The aim is to find a crystal among 12 crystals of space group C2/m that contain oxygen whose minimum direct gap is 1.048 eV, accurate to 0.100 eV. Candidates are run one at a time with r2SCAN in the unnamed plane-wave code.

We already have the formation energies of all the candidates from earlier work:

| candidate | formation energy (eV/atom) |
|---|---|
| GaInCu2O4 | -1.39 |
| SrCa4O5 | -3.15 |
| LaGa2Ag3O6 | -1.65 |
| Sr4RhSbO8 | -2.41 |
| Mg3Zn2O5 | -2.40 |
| Al2O3 | -3.29 |
| SnSiO4 | -2.17 |
| Ba2Sn3O8 | -2.28 |
| ZrSiGe2O8 | -2.46 |
| NbGaO4 | -2.57 |
| MgZn4O5 | -1.82 |
| Mg2As2O7 | -2.05 |

Earlier results for crystals of space group C2/m that contain oxygen show that those with a higher formation energy mostly have a smaller minimum direct gap, which guides the choice.

We start with LaGa2Ag3O6, which gives 1.397 eV. Too high, then, so we look for a higher formation energy and pick GaInCu2O4 (-1.39 eV/atom). The result is 1.024 eV. That matches the target of 1.048 eV, and the search stops after two runs.